Among 8 films with (0001) faces, the one with a work function of 4.691 eV is to be found, to within 0.090 eV. The candidates are calculated one at a time in SIESTA 5.4.2 with revPBE. The mean nearest-neighbour distance of each candidate is known from earlier calculations and is listed in the following table.

| candidate | crystal structure | film | mean nearest-neighbour distance (Å) |
|---|---|---|---|
| Pb(0001) | – | 12 Å, Pb at the surface | 3.51 |
| NaPb(0001) | – | 12 Å, Na at the surface | 3.54 |
| SnSb(0001) | – | 7 Å, Sn at the surface | 2.94 |
| Rh(0001) | hcp | 8.8 Å | 2.70 |
| CoCu2(0001) | P-3m1 | 6.3 Å | 2.54 |
| LiPb(0001) | – | 12 Å, Li at the surface | 3.15 |
| Ag2Au(0001) | CdI2 type | 7.2 Å | 2.97 |
| InPb(0001) | – | 12 Å, In at the surface | 3.54 |

Earlier results for films with (0001) faces show that those with a larger mean nearest-neighbour distance mostly have a smaller work function. This is used to guide the choice of the next candidate.

To begin with, the work function of NaPb(0001) is calculated. It is 2.212 eV.

The result lies below the target. For this reason CoCu2(0001) is taken next, as its mean nearest-neighbour distance is smaller (2.54 Å). A value of 4.725 eV is obtained.

This crystal is therefore the one that was looked for, and the search is complete.